Which of 11 crystals that contain phosphorus has a shear modulus of 124 GPa, within 3 GPa? To find out, we calculate the shear modulus with MACE-MPA-0 in MACE for one candidate after another. Earlier calculations provide the volume per atom for all candidates. They are collected here.

| candidate | structure | volume per atom (Å³) |
|---|---|---|
| Y3SbP2 | Immm | 25.1 |
| AlGa3In4P8 | P3m1 | 23.7 |
| TiNb2MnP2 | Pmn2_1 | 14.1 |
| InBAsP | I2_12_12_1 | 19.5 |
| AlP3O9 | Cc | 12.2 |
| InP | zinc blende | 26.7 |
| Co4W4B2AsP | Pm | 11.4 |
| GaTlAsP | Ima2 | 25.6 |
| YPbPO | P4/mmm | 20.4 |
| Ga10SbAsP8 | Pm | 21.9 |
| Al6As5P | P3m1 | 23.0 |

For crystals that contain phosphorus, earlier results suggest that a larger volume per atom usually comes with a lower shear modulus, and the search follows this.

First we calculate InBAsP, which gives 23 GPa. Too low. Moving to a smaller volume per atom, the search takes Co4W4B2AsP, at 11.4 Å³, which returns 124 GPa. So this is the crystal that was looked for, and no further candidates need to be checked.